Suppose we need a surface energy of 0.882 J/m², within 0.060 J/m², and have 8 films with (10-10) faces to choose from. Using PBEsol in Quantum ESPRESSO, we calculate the surface energy of one candidate after another. Here is the mean nearest-neighbour distance of each candidate, as found in earlier calculations.

| candidate | crystal structure | film | mean nearest-neighbour distance (Å) |
|---|---|---|---|
| CsZrBr3(10-10) | P6_3/mmc | 13.8 Å | 2.9266 |
| Pt2Si(10-10) | P-62m | 5.6 Å | 2.3773 |
| Pb6Te5Se(10-10) | P-3m1 | 7.8 Å | 2.9861 |
| MnPdTe2(10-10) | P-3m1 | 3.6 Å | 2.7395 |
| TaN(10-10) | P-62m | 12.0 Å | 2.0722 |
| CaAgP(10-10) | P-62m | 18.0 Å | 2.6894 |
| HgSe(10-10) | P3_121 | 9.8 Å | 2.5195 |
| TiS(10-10) | NiAs type | 11.1 Å | 2.3948 |

Among films with (10-10) faces, a larger mean nearest-neighbour distance mostly goes with a lower surface energy, according to earlier results. This helps us choose.

1. Starting with TaN(10-10), we get a surface energy of 2.999 J/m².
2. This lies above the target. A crystal with a larger mean nearest-neighbour distance comes next, namely CsZrBr3(10-10) (2.9266 Å), and the result is 0.099 J/m².
3. Fitting a straight line to the last two points suggests a mean nearest-neighbour distance of about 2.6959 Å. The candidate closest to that is CaAgP(10-10) (2.6894 Å): 1.123 J/m².
4. The last two results give a linear estimate of about 2.7452 Å for the mean nearest-neighbour distance. Of the remaining crystals, MnPdTe2(10-10), at 2.7395 Å, is nearest, and it gives 0.519 J/m².

After four runs, we stop. The results and the search rule point to a mean nearest-neighbour distance between 2.6894 Å and 2.7395 Å for the wanted crystal. No candidate left untried has a value there. The nearest we found was 1.123 J/m², for CaAgP(10-10).